# Exercise: searching crystals that contain silver for a wanted density

We have 14 crystals that contain silver. We look for one with a density of 8.0 g/cm³, within 0.2 g/cm³. Each candidate is calculated separately with MACE-MPA-0, using MACE.

For every candidate we already know the mean atomic mass. The table gives it.

\begin{tabular}{lr}
\hline
candidate & mean atomic mass (u) \\
\hline
Ag3Rh3Sb2 (P4mm) & 109 \\
NaLiAg2O2 (C2/c) & 46 \\
Ag5PS4I2 (Amm2) & 79 \\
CoAg (Cmmm) & 83 \\
Al7GaAg4 (R3m) & 58 \\
Zr2Ag (Fd-3m) & 97 \\
Ag6SbPTe6 (R3m) & 112 \\
TaNbAg2O6 (C2) & 59 \\
Co2Ag5Pd2Sn3 (P3m1) & 102 \\
In5Cu6Ag (P3m1) & 89 \\
LaAg (CsCl type) & 123 \\
Al2NiAg (R-3m) & 55 \\
AgSbSO (P3m1) & 69 \\
NiCu2Ag3Sn2 (Pmm2) & 93 \\
\hline
\end{tabular}

What do earlier results tell us? For crystals that contain silver, the density is mostly higher when the mean atomic mass is higher. We pick candidates with this in mind.

For Co2Ag5Pd2Sn3, the first candidate, we get 9.8 g/cm³. The value exceeds the target. Next is Ag5PS4I2, with a lower mean atomic mass, namely 79 u. The calculation gives 5.1 g/cm³. A straight line through the last two results puts the target at a mean atomic mass of about 93 u. Of the crystals left, NiCu2Ag3Sn2 comes nearest, with 93 u. It gives 9.2 g/cm³. The last two results define a straight line. On it, the target falls at a mean atomic mass of about 89 u. In5Cu6Ag comes closest, with 89 u, and gives 8.0 g/cm³. So this is the crystal we wanted. The search took four runs.